We search 11 crystals of space group P3m1 for an effective hole mass of 0.306 mₑ, within 0.020 mₑ. Each candidate needs its own calculation. These use PBE+D3(BJ) in VASP 6.6.1. We start from known values. The table shows the band gap of each candidate, taken from earlier calculations.

| candidate | band gap (eV) |
|---|---|
| Bi5SbTe5Se4 | 0.298 |
| Ag4I3Cl | 1.102 |
| ZrHfSn3Se5S5 | 0.392 |
| Zn2CdHgS4 | 0.780 |
| Ga6In2TeSe7 | 0.401 |
| Ga6In2Se5S3 | 0.768 |
| AlGa3Te2SeS | 0.599 |
| Sr2I3Br | 3.787 |
| Ga7InSe8 | 0.635 |
| SiGeN2 | 1.445 |
| Sn5Se9S | 0.397 |

Earlier data on crystals of space group P3m1 help here. In these, the effective hole mass is mostly larger where the band gap is larger. This tells us which candidate to try.

1. First comes Zn2CdHgS4. The calculated effective hole mass is 0.357 mₑ.
2. The result is above the target. The next candidate should have a smaller band gap. We take Ga7InSe8, whose band gap is 0.635 eV. It gives 0.191 mₑ.
3. We are below the target. Next is Ga6In2Se5S3, with a larger band gap of 0.768 eV. Its result is 0.264 mₑ.

Look at the range of band gap that the search points to. It runs from 0.768 eV to 0.780 eV. This range follows from the results so far and from the rule that guided the search. None of the remaining candidates lies in it. Of all crystals tried in the three runs, Ga6In2Se5S3 came nearest, at 0.264 mₑ. So the search ends without finding the wanted crystal.